**Matching a wanted maximum atomic spin moment within a set of crystals that contain oxygen**

We look for a maximum atomic spin moment of 0.7 μB, within 0.1 μB, among 8 crystals that contain oxygen. Each candidate is calculated separately. The method is PBE, the program CP2K. The crystal structures were relaxed beforehand with PBEsol. Below is the density of states near the Fermi level of each candidate, as found in earlier calculations.

```
candidate  structure  DOS within 0.2 eV of the Fermi level (states/eV per atom)
Ti2Te2O        P-6m2                                                      1.028
TaRuSn2O6      Fm-3m                                                      0.315
CoHgSeO         P3m1                                                      0.747
MnGa2SnO6      P-6m2                                                      0.215
RuPbTeO3        Amm2                                                      0.481
BaMoB2O6         R-3                                                      0.774
MoO2          rutile                                                      1.152
Sr2CuSbO6      Fm-3m                                                      0.192
```

The density of states near the Fermi level helps us here. In earlier results for crystals that contain oxygen, crystals with a higher density of states near the Fermi level mostly had a smaller maximum atomic spin moment.

1. Our first choice is MoO2. The calculated maximum atomic spin moment is 0.0 μB.
2. Too low. We need a lower density of states near the Fermi level, so we take Ti2Te2O (1.028 states/eV per atom). It gives 0.0 μB.
3. This is too low. So we pick a crystal with a lower density of states near the Fermi level: BaMoB2O6, with 0.774 states/eV per atom. It gives 0.0 μB.
4. This lies below the target. So we move to a lower density of states near the Fermi level. RuPbTeO3 has 0.481 states/eV per atom and gives 0.7 μB.

So this is the crystal we were looking for.